Among 12 crystals of space group P-3m1, the aim is to find a crystal with a transverse speed of sound of 1.894 km/s, within 0.080 km/s. The calculations use MACE-MPA-0 in MACE and treat one candidate at a time.

The following table lists the mean nearest-neighbour distance of each candidate, taken from earlier calculations.

| candidate | mean nearest-neighbour distance (Å) |
|---|---|
| HfTa2C3 | 2.25 |
| Sn3SeS2 | 2.95 |
| Hf3CN2 | 2.27 |
| AlGa3Au4O8 | 2.04 |
| NiCu2Ag | 2.55 |
| BaSr2Ti3O9 | 2.14 |
| CoCu5 | 2.55 |
| Gd2O3 | 2.32 |
| HfTi2Pb3O9 | 2.12 |
| YScIn2O6 | 2.15 |
| HfMo2N3 | 2.22 |
| NiCu3Ru2 | 2.57 |

Since earlier results for crystals of space group P-3m1 show that those with a larger mean nearest-neighbour distance mostly have a lower transverse speed of sound, the mean nearest-neighbour distance of each candidate offered a guide to where its transverse speed of sound would lie.

The first candidate is HfTi2Pb3O9, and its transverse speed of sound comes out as 2.974 km/s. The result lies above the target. The next candidate therefore has a larger mean nearest-neighbour distance: NiCu2Ag, at 2.55 Å, which gives 2.107 km/s. According to a straight line through the last two results, a mean nearest-neighbour distance of about 2.66 Å should meet the target. The closest of the remaining crystals is NiCu3Ru2, with 2.57 Å, which gives 2.659 km/s. For NiCu3Ru2, the value moved away from the target. The mean nearest-neighbour distance is evidently not the only factor, and the search continues. With the value too high, a candidate with a larger mean nearest-neighbour distance follows. Sn3SeS2, whose mean nearest-neighbour distance is 2.95 Å, gives 1.944 km/s. The target of 1.894 km/s is met by Sn3SeS2, with 1.944 km/s, after four runs.